Finding the number of layers that gives MoTe2 (P6_3/mmc) the wanted minimum direct gap

The aim here is to find the number of layers at which the minimum direct gap of MoTe2 (P6_3/mmc) reaches 1.085 eV, within 0.004 eV. The calculations use PBEsol in FLEUR. The calculations start from structures that had already been relaxed with rev-vdW-DF2. Calculations were possible only at 1, 2, 3 and 4 layers.

Starting with 4 layers, we get 1.050 eV. Our first run used the outermost setting there is, and the value it gave is too low. That leaves just one side to explore, so we move on to 3 layers, which yields 1.065 eV. The direction was right, the step too small. At 1 layer, further on, the result is 1.136 eV. Since the results at 1 layer and 3 layers bracket the target, the next run is at 2 layers, in between. The result is 1.085 eV. Since the result now agrees with the target within the tolerance, no further runs are needed.